This section identifies which of 9 crystals that contain yttrium reaches a bulk modulus of 35 GPa to within 6 GPa. Each candidate is calculated in turn with PET-OMAD-S in UPET.

For each candidate, the volume per atom from earlier calculations is given below.

```
candidate,structure,volume per atom (Å³)
Li2YSbSe4,P2/m,22.353
YSc3Sb4,Pm-3m,25.631
Ca2YInTe5,P2_1,31.030
Y5Bi3,P6_3/mcm,28.069
YSc5N6,P2/m,11.673
YSc2In2N5,Immm,12.383
YSc2InN4,Cmme,12.321
YNbSi2,Pmc2_1,17.634
YSc2N3,C2/m,12.188
```

Earlier results for crystals that contain yttrium link a larger volume per atom to a lower bulk modulus in most cases, and the candidates are chosen accordingly. As the first candidate, YSc2In2N5 has a bulk modulus of 180 GPa. Being above the target, the result calls for a larger volume per atom. The next candidate, Y5Bi3 at 28.069 Å³, gives 59 GPa. The value is too high. We therefore turn to Ca2YInTe5, whose volume per atom is larger at 31.030 Å³, and obtain 35 GPa. This crystal is therefore the one sought, found after three runs.